Calculations with UPET at the PET-OMAD-S level are employed to determine the biaxial strain in the (0001) plane at which the volume per atom of MgHf2ZnO6 (R3) equals 11.16 Å³ within 0.01 Å³. Because runs can be performed only at -2.4, -1.6, -0.8 and 0 %, the discussion that follows is confined to these settings.

A calculation at −0.8 % provides the starting value of 11.27 Å³.

The result so far was too high, and since stretching a crystal usually gives it more volume, the next run used −1.6 %, which gave 11.17 Å³. As this result falls within the tolerance around the target of 11.16 Å³, the search stopped at this point.